Finding the biaxial strain in the (11-20) plane that gives In2BSb3 (P-3m1) a chosen volume per atom

The biaxial strain in the (11-20) plane is varied for In2BSb3 (P-3m1). The aim is a volume per atom of 23.587 Å³, with a tolerance of 0.060 Å³. The unnamed code computes each run with PBEsol. We can run the calculation at -2, -1, 0, +1 and +2 %, and at no other setting.

First run: at 0 %, the value is 23.303 Å³. The value so far is too low. We know that stretching a crystal usually gives it more volume. The next setting is therefore +2 %. It gives 23.904 Å³. A straight line through the last two runs reaches the target at about +0.9 %. The nearest available setting is +1 %. It gives 23.589 Å³. This matches the target of 23.587 Å³ within the tolerance. The search ends after three runs.

The next table gives each run from this solution in sequence.

```
strain (%)  volume per atom (Å³)
0                         23.303
2                         23.904
1                         23.589
```